The task: find, among 10 sheets that contain platinum, a crystal whose ionisation energy comes within 0.040 eV of 6.125 eV. VASP computes one candidate after the other with HSE06. All calculations start from crystal structures that PBE has already relaxed.

Each candidate's band gap comes from earlier calculations and appears in the table below.

| candidate | band gap (eV) |
|---|---|
| Pt3Se2S4 | 2.330 |
| PtO2 | 3.305 |
| PtTe2 | 1.139 |
| Zr2PtSnS8 | 1.742 |
| Zr2PtSnSe8 | 0.932 |
| PtS2 | 2.639 |
| PtPbSe4 | 0.491 |
| PtSe2 | 1.944 |
| PtSnSe4 | 1.562 |
| PtSn2S6 | 2.421 |

The search draws on a trend in earlier results for sheets that contain platinum. Those with a larger band gap mostly show a higher ionisation energy.

For PtS2, the first candidate, the calculation returns 7.035 eV. To bring the value down, we try Zr2PtSnS8, with a band gap of 1.742 eV, which is smaller. It returns 7.014 eV. Too high. We turn to Zr2PtSnSe8, whose band gap is smaller at 0.932 eV, and obtain 6.122 eV. This is the crystal the search is after, found after three runs.